Among 10 crystals of four elements, one is sought whose volume per atom equals 14.39 Å³ within 0.50 Å³. The candidates are calculated one after the other with PBE in VASP.

Already known for all candidates is the mean atomic mass, listed in the table below.

```
candidate           mean atomic mass (u)
SrCaNCl (R3m)                         44
Cd3Pb3Se4S2 (P4mm)                   112
AlGa2In3N6 (Cm)                       50
CdSnPbS3 (Pm)                         89
SrSnBi2O6 (R32)                       72
BaSrCuO3 (C2/m)                       56
Nd3AlCoS7 (P6_3)                      62
TiCrCo2B2 (P-62m)                     40
YTaGe2O6 (Fm-3m)                      51
Ta2VMn3Ga3 (Ima2)                     87
```

Earlier results for crystals of four elements show that those with a higher mean atomic mass mostly have a larger volume per atom. This guides the choice of candidates. The first candidate is TiCrCo2B2, whose volume per atom comes out as 9.69 Å³. The result lies below the target. The next choice is therefore Nd3AlCoS7, whose mean atomic mass of 62 u is higher. Its result is 21.68 Å³. The last two results, joined by a straight line, point to a mean atomic mass of about 49 u. The nearest candidate left is AlGa2In3N6 (50 u), which gives 13.61 Å³. A straight line through the last two results puts the target at a mean atomic mass of about 51 u. Of the crystals left, YTaGe2O6 comes nearest, with 51 u. It gives 14.40 Å³. This crystal therefore satisfies the condition, and the search ends after four runs.